Which biaxial strain in the (100) plane gives MgZnCl4 (C2/m) a mean nearest-neighbour distance of 2.4770 Å? A result within 0.0010 Å counts as a hit. Runs are made with PBEsol+D3 in SIESTA 5.4.2. Settings in between cannot be run. The allowed settings are -1.6, -0.8, 0, +0.8 and +1.6 %.

The first run is at −0.8 %. It gives 2.4586 Å.

So far the result is too low. Since stretching a crystal usually moves its atoms apart, we move to +0.8 %. The result is 2.4713 Å.

A linear estimate from the last two runs points to about +1.52 %. We take the nearest setting, +1.6 %. The result is 2.4777 Å.

This value is close enough to the target. No further runs are needed.